For Zn2CdS3 (R3), the biaxial strain in the (0001) plane is varied until the density is within 0.01 g/cm³ of 4.26 g/cm³. All runs use PBE in VASP. The permitted settings are -2, -1, 0, +1 and +2 %. No other values can be requested.

Starting value: 4.32 g/cm³ at -1 %. 0 % is chosen next. The value so far is too high, and stretching a crystal usually lowers its density. The run with 0 % gives 4.26 g/cm³. That lies within the tolerance, so no further runs are made.